**Target density among crystals of space group R3m that contain carbon**

Among 13 crystals of space group R3m that contain carbon, one with a density of 7.464 g/cm³, within 0.300 g/cm³, was sought. Each candidate was calculated in turn with r2SCAN in the unnamed code.

The mean atomic mass of each candidate was already known and is listed below.

```
candidate    mean atomic mass (u)
Ta2Nb2C3                     83.4
HfTaVC2                      86.9
LaB3C3                       29.6
Hf2Si3Sn2C3                  71.5
TiTaCN                       63.7
TiNbCN                       41.7
ZrTaCN                       74.5
TiVMoC2                      43.8
Si7GeC8                      22.8
TiZnSeC                      51.1
HfSiC2                       57.6
HfTaCN                       96.4
Si3C                         24.1
```

For crystals of space group R3m that contain carbon, a higher mean atomic mass had mostly gone with a higher density in earlier results, and this was used to decide which candidate to try.

First, HfTaCN was calculated: 13.998 g/cm³. The result was too high. Next came TiVMoC2, with a lower mean atomic mass of 43.8 u, which gave 6.536 g/cm³. A linear estimate from the last two results pointed to a mean atomic mass of about 50.3 u. The nearest remaining candidate was TiZnSeC (51.1 u), which gave 4.780 g/cm³. With TiZnSeC, the result moved away from the target despite its mean atomic mass. The rule of thumb did not hold here, and the search went on. Since the value fell short of the target, Hf2Si3Sn2C3, with its higher mean atomic mass of 71.5 u, was taken next, giving 7.258 g/cm³. Its result matched 7.464 g/cm³ within the tolerance, which made it the crystal looked for.